The task is to find the biaxial strain in the (001) plane at which the mean nearest-neighbour distance of ZrHfMo2Si2 (Pmc2_1) reaches 2.6050 Å, within 0.0020 Å. Each run is an r2SCAN calculation in VASP 6.6.1. Runs are available only at the following settings: -1.6, -0.8, 0, +0.8 and +1.6 %.

At 0 %, the first run yields 2.5884 Å.

It is known that stretching a crystal usually moves its atoms apart. As the value so far is too low, +0.8 % is the appropriate next setting. It yields 2.5971 Å.

From the last two runs, a linear estimate places the target at about +1.53 %. At +1.6 %, the nearest setting available, the result is 2.6061 Å.

This is within the tolerance of the target, and the search ends after three runs.

The table below lists all runs described above, in the order in which they were made.

```
strain (%)  mean nearest-neighbour distance (Å)
0                                        2.5884
0.8                                      2.5971
1.6                                      2.6061
```